We want the share of S replaced by Se at which InS (Pnnm) has a volume per atom of 23.997 Å³, to within 0.100 Å³. The runs use PBEsol+D3 in SIESTA 5.4.2. The available settings are 0, 12.5, 50, 75 and 100 %. There are no runs at any other setting.

First run, at 0 %: 22.457 Å³. Too low at an extreme setting means the search can only move one way. The next run uses 50 % and returns 24.002 Å³. That is within the tolerance, so the search stops here. For exactly 23.997 Å³, interpolation between runs gives about 49.8 %.